The target is a shortest interatomic distance of 3.31 Å for Pb (fcc), with a tolerance of 0.02 Å. The setting varied is pressure. Each run is a PBE calculation in the unnamed plane-wave code. Runs are available only at -2, -1, 0, 0.9, 2.1, 4.5, 9, 15, 22.5 and 30 GPa.

Starting at 9 GPa gives a value of 3.38 Å. The last result was too high. The choice of the next setting follows from the fact that pressure usually brings the atoms closer together. That setting is 30 GPa. It yields 3.19 Å. The last two points, joined by a straight line, meet the target at about 16.74 GPa. The closest setting on offer is 15 GPa. There the value is 3.31 Å. This lies close enough to the target of 3.31 Å. The search stops after three runs.